At what biaxial strain in the (010) plane does CdHgPCl (Pmm2) reach a strain normal to the plane of 0.53 %, within 0.09 %? Calculations with MACE-MPA-0 in MACE can answer that, as follows. Only the following settings can be run: -2.4, -1.2, +1.2 and +2.4 %.

A first run at -2.4 % comes out at 1.15 %. Here it helps to recall that a crystal that is stretched in a plane usually gets thinner across it. The value is currently too high, so the next run uses +1.2 % and gives -0.42 %.

A linear estimate based on the last two runs suggests -1.0 %. The closest setting is -1.2 %, and the calculation there gives 0.52 %. That counts as a match for the target, and the search is finished after three runs.